Among 15 crystals that contain gallium, which one reaches a band gap of 1.11 eV, to within 0.09 eV? Candidates are calculated one by one with PBEsol in CP2K. The structures used here come from earlier relaxations with PBE.

Each candidate's mean atomic mass is already available and appears in the table below.

| candidate | structure | mean atomic mass (u) |
|---|---|---|
| Sc2Ta2AlGa3Si4 | C2 | 66.7 |
| Lu2AlGa2N5 | I4mm | 58.6 |
| GaP | wurtzite | 50.3 |
| Ga4Sb3As | P3m1 | 89.9 |
| Ga2InN3 | Immm | 49.4 |
| GaAlAs2 | Pmn2_1 | 61.6 |
| Nb2GaC | P6_3/mmc | 66.9 |
| AlGaCdS4 | I-4 | 48.2 |
| Ga5Sb4As | Imm2 | 91.1 |
| Zr2GaNi8Ag | R3m | 69.1 |
| ScAlGa2N4 | P-42m | 33.4 |
| Sc4GaN5 | R-3m | 32.0 |
| AlGa5Sb6 | C222 | 92.2 |
| ScGaSi2O7 | C2 | 25.7 |
| TaGaC2 | R3m | 68.7 |

Among crystals that contain gallium, the mean atomic mass and the band gap have mostly moved in opposite directions in earlier results: where the mean atomic mass is higher, the band gap is usually smaller. The search uses this as a guide.

AlGa5Sb6 is calculated first and gives 0.00 eV. Too low, so I pick Zr2GaNi8Ag, whose mean atomic mass is lower at 69.1 u. Its result is 0.00 eV. The value falls short, so I move to AlGaCdS4, where the mean atomic mass is lower (48.2 u). It gives 2.16 eV. A linear estimate from the last two results gives a mean atomic mass of about 58.4 u. The closest remaining candidate is Lu2AlGa2N5 (58.6 u). Its result is 0.17 eV. A straight line through the last two results puts the target at a mean atomic mass of about 53.7 u. Of those left, GaP comes nearest (50.3 u). It gives 1.16 eV. This is the crystal that was looked for, so the search ends here.